Question: which of 8 crystals that contain silicon reaches a band gap of 1.189 eV, within 0.100 eV? Candidates are taken one by one and calculated with r2SCAN in VASP 6.6.1.

Here are the mean nearest-neighbour distances of all candidates, taken from earlier calculations.

| candidate | structure | mean nearest-neighbour distance (Å) |
|---|---|---|
| SiGe2SnO8 | P2/m | 1.86 |
| HfTaSiO6 | Imm2 | 1.99 |
| ZrPtSi | Pnma | 2.58 |
| Si9C | I-4 | 2.13 |
| Si2PN3 | P2_1 | 1.65 |
| CaAgAuSiS4 | C2 | 2.29 |
| Si3GeO8 | Cmmm | 1.78 |
| Zr2HfTiSi4 | Pm | 2.56 |

Earlier results for crystals that contain silicon show that those with a larger mean nearest-neighbour distance mostly have a smaller band gap. This guides the choice of the next candidate. We start with ZrPtSi. Its band gap comes out as 0.000 eV. The value falls short, so the next choice is CaAgAuSiS4, with a smaller mean nearest-neighbour distance of 2.29 Å. It comes out at 1.132 eV. The result is within the tolerance. This is the crystal we were searching for.